What we set out to find was the biaxial strain in the (0001) plane that brought the minimum direct gap of Al2InN3 (P-3m1) to 2.76 eV within 0.02 eV, using LDA calculations in SIESTA. Before any of this, the crystal structures had been relaxed with PBE. Only the settings -2, -1, 0, +1 and +2 % are admissible for the calculations.

We started at +1 % and got 2.63 eV.
The value was below the target, but a single point did not show the direction, so we tried 0 % next and got 2.77 eV.
That landed within the tolerance, which ended the search.
For exactly 2.76 eV, interpolating between the runs gave a setting of about +0.07 %.